**CdPb3Te3Se (Pmmm): the share of Pb replaced by Sn that gives a chosen lattice parameter a**

Goal: the share of Pb replaced by Sn at which the lattice parameter a of CdPb3Te3Se (Pmmm) reaches 4.357 Å, within 0.002 Å. Calculations use PBEsol in GPAW. The choice is limited to 0, 16.7, 66.7, 83.3 and 100 %. Runs at other settings are not possible.

First setting 83.3 %. The value comes out as 4.351 Å. This is too low. One run does not show which way to go, so a second run is made at 100 %. It gives 4.343 Å. The last two points on a straight line give about 71 % for the target. The run goes to 66.7 %, the nearest option, and gives 4.357 Å. The value is within the tolerance. The target was 4.357 Å. Runs made: three runs.